### Screening crystals that contain tantalum for a target formation energy

One by one, 13 crystals that contain tantalum can be calculated with WC in GPAW 26.7.0. The question is which of them has a formation energy of −0.9190 eV/atom, within 0.1000 eV/atom. For each candidate, the table below gives its mean atomic mass, which is known beforehand.

| candidate | mean atomic mass (u) |
|---|---|
| TaWMo2P4 (P-6m2) | 85.07 |
| Li2TaNbO6 (R3) | 38.37 |
| TaNbC (P3m1) | 95.29 |
| Na2TaNbO6 (R3) | 41.58 |
| TaB2 (P6/mmm) | 67.52 |
| LuTaO4 (I-4m2) | 69.99 |
| TaCo2Ru (P4/mmm) | 99.97 |
| TaC (zinc blende) | 96.48 |
| TaPt (CsCl type) | 188.01 |
| TaNbC2 (P-6) | 74.47 |
| TaNbC2 (P4/mmm) | 74.47 |
| TiTaC2 (P4/mmm) | 63.21 |
| TaAl5 (R32) | 52.64 |

Among crystals that contain tantalum, a higher mean atomic mass has mostly gone with a higher formation energy in earlier results, and the search uses this to pick candidates.

Calculated first, TaNbC2 (P4/mmm) yields a formation energy of −0.6663 eV/atom. The result lies above the target. We move to a crystal with a lower mean atomic mass, TaB2 (67.52 u), and get −0.6889 eV/atom. The result is too high. Aiming lower, we pick a candidate with a lower mean atomic mass, namely TiTaC2 with 63.21 u, and obtain −0.8535 eV/atom. That is close enough to the target to end the search, after three runs, with this crystal.